Using VASP with rMS-RPBEl, the minimum direct gap is calculated for candidates from 8 crystals of three elements, one at a time, until one reaches 1.95 eV within 0.07 eV. Each structure had already been relaxed with r2SCAN, and these calculations were performed on the resulting geometries.

The search is guided by the mean atomic mass, which is already known for all candidates:

| candidate | mean atomic mass (u) |
|---|---|
| MgTa2O6 (Cmmm) | 54 |
| AlGa4As5 (R3m) | 68 |
| TiGeO4 (Pmn2_1) | 31 |
| AlGa4P5 (R3m) | 46 |
| HfGeO4 (Pmn2_1) | 53 |
| AlGa4N5 (R3m) | 38 |
| LaNiBi (half-Heusler) | 136 |
| AlGa4Sb5 (R3m) | 91 |

For crystals of three elements, previous results indicate that the minimum direct gap is mostly smaller where the mean atomic mass is higher, and the search makes use of this. The search starts with AlGa4Sb5, which gives 0.26 eV. This is too low, so a crystal with a lower mean atomic mass comes next: TiGeO4, whose mean atomic mass is 31 u. It gives 2.00 eV. This crystal is therefore the one being looked for.